The aim is to find, among 11 crystals that contain cobalt, one with a transverse speed of sound of 2.26 km/s within 0.04 km/s. Candidates are calculated one at a time with SevenNet-l3i5 in SevenNet.

Values of volume per atom from prior calculations are available for all candidates:

| candidate | volume per atom (Å³) |
|---|---|
| LuCo4P2 (P4_2/mnm) | 12.4 |
| MnCoB2 (Amm2) | 7.9 |
| Ga2FeCo (P2_1) | 13.0 |
| CoCuPt (P3m1) | 12.8 |
| VCoSi (half-Heusler) | 13.5 |
| Co3Ni2Cu3 (P2/m) | 11.1 |
| Co2NiPtSi8 (R3m) | 13.6 |
| Co3Ni5Si8 (Pm) | 12.1 |
| Co3Ni3Cu2 (P4mm) | 11.1 |
| FeCo6RuSi8 (R3) | 11.2 |
| Ba2TaCoO6 (P4/mmm) | 13.8 |

Among crystals that contain cobalt, a larger volume per atom has in earlier results mostly gone with a lower transverse speed of sound. The search makes use of this.

The calculation for Co3Ni2Cu3, the first candidate, gives a transverse speed of sound of 2.84 km/s.

The value lies above the target. The next candidate has a larger volume per atom: CoCuPt, at 12.8 Å³, which gives 2.24 km/s.

This crystal fulfils the requirement. No further candidates are examined.